**Dependence of the lattice parameter b of W3Mo3B2P2 (Amm2) on share of Mo replaced by Ta**

The share of Mo replaced by Ta at which the lattice parameter b of W3Mo3B2P2 (Amm2) reaches 9.4511 Å, within 0.0030 Å, is sought by calculations with PBEsol in GPAW. Runs are restricted to 0, 33.3, 66.7 and 100 %.

The search is started at 100 %, where 9.4453 Å is obtained. The first run was made at one end of the available settings, and its value was too low. Only settings on one side remain, so 33.3 % was run next. It gave 9.6645 Å. The target is enclosed by the runs at 33.3 % and 100 %, so 66.7 % is calculated next and gives 9.4585 Å. 9.4511 Å is bracketed by the results for 66.7 % and 100 %, two neighbouring settings, but neither result is within the tolerance, so no setting is found. The nearest result, 9.4453 Å, was obtained for 100 %. Interpolation along a straight line between the two gives about 85 %.